Which of 9 crystals of space group Pmmm reaches a maximum zone-centre phonon frequency without LO shift of 373.6 cm⁻¹, within 60.0 cm⁻¹? We answer this with SevenNet-0 in SevenNet, calculating one candidate at a time. From earlier calculations, the mean nearest-neighbour distance of every candidate is known:

```
candidate  mean nearest-neighbour distance (Å)
FeNiPdPt                                2.6424
NiPdPtRu                                2.6993
NaZnHCl2                                2.3412
CaFePb2O4                               2.2031
ZrGeO4                                  1.9904
NaZnHBr2                                2.4425
NaZnHI2                                 2.5937
FeCoNiRe                                2.5395
K3Ag3P2                                 2.7493
```

For crystals of space group Pmmm, earlier results link a larger mean nearest-neighbour distance to a lower maximum zone-centre phonon frequency without LO shift in most cases, and the choice of the next candidate follows this trend.

We start with NaZnHBr2, whose maximum zone-centre phonon frequency without LO shift comes out as 1665.5 cm⁻¹. Since the value is too high, we move to a larger mean nearest-neighbour distance and calculate K3Ag3P2 (2.7493 Å), which yields 415.1 cm⁻¹. This crystal reaches the target of 373.6 cm⁻¹ within the tolerance, and the search stops.